Using PET-OMat-S in UPET 0.3.1, we search for the biaxial strain in the (001) plane at which the in-plane stress of ZrHf2V (Imm2) equals −1.265 GPa within 0.100 GPa. At present, runs can be done only at -1, -0.5, +0.5 and +1 %.

Starting at +1 % gives 1.127 GPa. It is known that more stretching needs more tensile stress. With the value too high, the next setting is +0.5 %, and it gives 0.538 GPa. By a straight line through the last two points, the target lies near −1.03 %. At −1 %, the closest available, the result is −1.321 GPa. This is within tolerance of the target, so the search ends.